**Finding the strain along [11-20] under uniaxial stress at which AlN (wurtzite) reaches a target phonon-limited electron mobility at 300 K**

At which strain along [11-20] under uniaxial stress does the phonon-limited electron mobility at 300 K of AlN (wurtzite) reach 803 cm²/(V s), within 1 cm²/(V s)? Calculations with PBEsol in Quantum ESPRESSO 7.5 answer this. The mobility also draws on other calculations: HSE06 bands from VASP, and GGA electron–phonon couplings from Quantum ESPRESSO. Runs can only be done at -0.75, 0, +0.75 and +1.5 %. Nothing in between is available.

At +1.5 %, the first calculation yields 778 cm²/(V s). Run 1 was at an end of the available range. The value was too low. The search continues on the one remaining side. Setting 0 % gives 800 cm²/(V s). The last step went the right way but not far enough, so the next run is at -0.75 %. It gives 803 cm²/(V s). This lies within the tolerance, and the search ends.

Below, the runs discussed above are listed in the sequence in which they were performed.

```
strain (%),electron mobility at 300 K (cm²/(V s))
1.5,778
0,800
-0.75,803
```